## Finding a crystal with a given density of states near the Fermi level among crystals of space group P4mm

Among 14 crystals of space group P4mm, one with a density of states near the Fermi level of 0.469 states/eV per atom, within 0.020 states/eV per atom, was to be found. Candidates were calculated one at a time with LDA in SIESTA. The crystal structures had been relaxed with rev-vdW-DF2 before these calculations were made. Known values of the mean atomic mass for all candidates are listed below.

| candidate | mean atomic mass (u) |
|---|---|
| CuSn3O4 | 60.46 |
| Fe2TeSe | 79.57 |
| CoIrBi2O6 | 76.51 |
| CoIrSb2O6 | 59.07 |
| Mn2TeSe | 79.11 |
| Fe2SeS | 55.68 |
| Cr2SiPbO6 | 43.53 |
| MnGeO2 | 39.89 |
| AlInPBr | 63.17 |
| Cr2GePbO6 | 47.98 |
| CuSnO2 | 53.56 |
| GaInO2 | 54.14 |
| Fe2PBr | 55.64 |
| Sc2CoIrO6 | 43.71 |

The candidates were chosen with the help of earlier results for crystals of space group P4mm, in which a higher mean atomic mass mostly goes together with a higher density of states near the Fermi level.

The search was started with CoIrSb2O6, which gave 0.727 states/eV per atom.

The result exceeded the target, and Cr2SiPbO6, whose mean atomic mass was 43.53 u, was chosen for its lower mean atomic mass. It gave 0.381 states/eV per atom.

A straight line through the last two results puts the target at a mean atomic mass of about 47.48 u. Of the candidates left, Cr2GePbO6 comes nearest (47.98 u), and it gave 0.405 states/eV per atom.

Too low, so the search moved to a higher mean atomic mass, choosing CuSnO2 at 53.56 u. It gave 0.458 states/eV per atom.

This agrees with the target of 0.469 states/eV per atom within the tolerance, and the search was concluded with this crystal. In total, four runs were made.